Which of the crystals that contain aluminium has the wanted effective electron mass

Calculations with GLLB-SC in GPAW are used to find which of 11 crystals that contain aluminium reaches an effective electron mass of 0.30 mₑ, within 0.02 mₑ. We go through the candidates one by one. These results rest on structures relaxed with PBEsol, which is another method than the one used here.

For every candidate, the minimum direct gap is already known from earlier calculations. Here they are.

```
candidate   structure  minimum direct gap (eV)
MgAl2C2         P-3m1                     4.39
AlF3             R-3c                    13.52
AlH3             R-3c                     5.71
Al3GaSb3As         Cm                     1.05
Al3GaSb4        P-43m                     1.11
Al2O3            C2/m                     8.25
ScAlN2           P3m1                     5.80
CaHfAl2O6        Imm2                     7.16
AlGaIn2O6          R3                     4.31
ScAlN2           R-3m                     3.99
Al2Te3             R3                     1.91
```

A trend from earlier results guides the choice. Among crystals that contain aluminium, those whose minimum direct gap is larger mostly have an effective electron mass that is larger. The first candidate is Al3GaSb4, which gives 0.12 mₑ. We are below the target, so the next crystal should have a larger minimum direct gap. ScAlN2 (R-3m) fits, with 3.99 eV, and gives 0.42 mₑ. A linear estimate from the last two results points to a minimum direct gap of about 2.84 eV. Among the remaining crystals, Al2Te3 is closest at 1.91 eV, and it yields 0.31 mₑ. We stop at Al2Te3. Its value of 0.31 mₑ meets the target of 0.30 mₑ, after three runs in total.